At which strain along [110] under uniaxial stress does the mean nearest-neighbour distance of MgO (rock salt) come to 2.0824 Å, within 0.0010 Å? Calculations with PBEsol in VASP answer this. For this exercise, the available settings are limited to 0, +1.2, +2.4 and +3.6 %.

We start at 0 % and obtain 2.1049 Å. Since the starting setting was an extreme one and its result came out too high, the search can only move in one direction. Trying +2.4 % gives 2.0903 Å. The last two runs, joined by a straight line, point to about +3.7 %. At +3.6 %, the nearest setting available, the result is 2.0828 Å. The target of 2.0824 Å is now met within the tolerance, and the search is complete.

To summarise, the next table shows all of these runs in the order they were performed.

| strain (%) | mean nearest-neighbour distance (Å) |
|---|---|
| 0 | 2.1049 |
| 2.4 | 2.0903 |
| 3.6 | 2.0828 |